A crystal is sought among 9 crystals that contain tin whose shear modulus lies within 1.00 GPa of 43.52 GPa. The candidates are calculated in turn with PET-MAD-S 1.6, run in UPET 0.3.1. Earlier calculations give the following values of mean nearest-neighbour distance for the candidates.

<table>
<tr><th>candidate</th><th>mean nearest-neighbour distance (Å)</th></tr>
<tr><td>Ge2SnPb (Pm)</td><td>2.623</td></tr>
<tr><td>Cs4SnS4 (P-43m)</td><td>2.907</td></tr>
<tr><td>Si7Ge3Sn2 (Cm)</td><td>2.423</td></tr>
<tr><td>GeSnTeS (Cm)</td><td>2.603</td></tr>
<tr><td>Si5SnC6 (Pm)</td><td>1.899</td></tr>
<tr><td>Ge4SnPb3 (P3m1)</td><td>2.690</td></tr>
<tr><td>SiGe3Sn (R3m)</td><td>2.474</td></tr>
<tr><td>TiWMoSnS8 (P-1)</td><td>2.430</td></tr>
<tr><td>NbSiGe2Sn2C2 (P3m1)</td><td>2.157</td></tr>
</table>

For crystals that contain tin, earlier results suggest that a larger mean nearest-neighbour distance usually comes with a lower shear modulus, so the choice follows that trend.

The calculation for Ge4SnPb3, the first candidate, gives a shear modulus of 21.52 GPa. This is too low, so a crystal with a smaller mean nearest-neighbour distance is taken next: GeSnTeS, with 2.603 Å. It gives 14.97 GPa. Against the rule of thumb, GeSnTeS lies further from the target than the previous candidate. Factors other than the mean nearest-neighbour distance also play a part. The search continues. Since the value falls short of the target, we turn to a crystal with a smaller mean nearest-neighbour distance, Si7Ge3Sn2 (2.423 Å). Its result is 42.94 GPa. In total three runs were needed, and the crystal found is Si7Ge3Sn2, with 42.94 GPa.